Tuning NbMo2CN2 (P-6m2) to a wanted density by varying the biaxial strain in the (11-20) plane

At what biaxial strain in the (11-20) plane does NbMo2CN2 (P-6m2) reach a density of 8.58 g/cm³, to within 0.01 g/cm³? Calculations with PET-OMat-S in UPET can settle this. Only the following settings are available for the runs: -1, -0.5, 0, +0.5 and +1 %.

At 0 % the result is 8.52 g/cm³. At this point the result is too low. The physics helps here: stretching a crystal usually lowers its density. So -1 % is the sensible next step, and it returns 8.64 g/cm³. A straight line through the last two runs reaches the target at about -0.50 %. The nearest available setting is -0.5 %, which gives 8.58 g/cm³. That meets the target within the tolerance, and the search ends here.